Which of 10 crystals of space group R3m has an elastic constant C11 of 135.01 GPa, within 9.00 GPa? The elastic constant C11 is calculated with MACE-MPA-0 in MACE, one candidate at a time.

From earlier calculations, the candidates have the following mean nearest-neighbour distances:

| candidate | mean nearest-neighbour distance (Å) |
|---|---|
| NbGe2Sb | 2.6423 |
| Be3CdTe2S2 | 2.3426 |
| Sb7As | 2.8383 |
| YInS2 | 2.8633 |
| Si9C5 | 1.9349 |
| Li4MgRh2Pb | 2.7192 |
| CoNi2Pd | 2.5098 |
| NaAuBrCl | 2.6474 |
| Co2Ni2IrSi10 | 2.3295 |
| CoNiPt2Si2 | 2.3114 |

In earlier results for crystals of space group R3m, those with a larger mean nearest-neighbour distance mostly have a lower elastic constant C11. The choice of candidate follows this trend. The first candidate is Be3CdTe2S2, with an elastic constant C11 of 86.82 GPa. A smaller mean nearest-neighbour distance should raise the result, so CoNiPt2Si2 (2.3114 Å) follows and gives 289.58 GPa. The value exceeds the target, which points to a larger mean nearest-neighbour distance. Co2Ni2IrSi10, with 2.3295 Å, gives 251.76 GPa. The search closes here. From the results and the rule used to pick candidates, the wanted mean nearest-neighbour distance lies between 2.3295 Å and 2.3426 Å, and none of the untried crystals has a value in that range. Closest so far: Be3CdTe2S2, with 86.82 GPa.